Target: lattice parameter c of 8.2110 Å for BaHf2PbO6 (P4/mmm), within 0.0050 Å. Setting to vary: pressure. Calculations with r2SCAN+rVV10 in the unnamed code. The available settings are 0, 2.5, 5 and 7.5 GPa. Nothing in between can be run.

Run 1, at 0 GPa, gives 8.2822 Å. The result is too high. From physics, pressure usually shortens the lattice parameters. So the search goes to 2.5 GPa. It gives 8.2449 Å.

A line through the last two points hits the target near 4.8 GPa. Closest option is 5 GPa. Got 8.2099 Å. This meets the target of 8.2110 Å. Done after three runs.